# Matching a set Young's modulus within crystals that contain molybdenum

Which of 9 crystals that contain molybdenum has a Young's modulus of 240 GPa, within 10 GPa? The Young's modulus is calculated for one candidate at a time with PET-MAD-S 1.6 in UPET 0.3.1. Previously calculated formation energy for each candidate:

| candidate | formation energy (eV/atom) |
|---|---|
| Ti2MoCN2 (P3m1) | −1.252 |
| TiMoN2 (Imm2) | −1.236 |
| RuWMo2 (Heusler) | 0.191 |
| VMoN2 (Imm2) | −0.955 |
| Zr3Mo3Bi2 (R32) | −0.011 |
| TiMo3 (P4/mmm) | −0.121 |
| Hf2WMoSi4 (Pmm2) | −0.258 |
| TaNbMoP3 (P3m1) | −0.918 |
| W2MoC3 (R32) | −0.207 |

Among crystals that contain molybdenum, a higher formation energy mostly goes with a lower Young's modulus, according to earlier results. The search uses this. Starting with Zr3Mo3Bi2 gives a Young's modulus of 185 GPa. To bring the value up, W2MoC3 is taken next, with a lower formation energy of −0.207 eV/atom. It gives 514 GPa. From the last two points, a linear estimate points to a formation energy of roughly −0.044 eV/atom. TiMo3, with −0.121 eV/atom, is the nearest candidate left. Its result is 198 GPa. The search stops here with no match. For the formation energy, the results so far and the search rule give a range of −0.207 eV/atom to −0.121 eV/atom, which contains no untried candidate. In total, three runs were made, and the closest was TiMo3 with 198 GPa.